Using LDA in VASP, we look for the share of Se replaced by S at which Hg2TeSe (P3m1) reaches a mean nearest-neighbour distance of 2.641 Å, allowing 0.004 Å either way. Runs can only be done at the following settings: 0, 25, 50, 75 and 100 %.

The first run, at 50 %, gives 2.622 Å. That falls short of the target. To see which way to go we need a second run, at 25 %, and it gives 2.644 Å. This falls inside the tolerance, so the search is finished.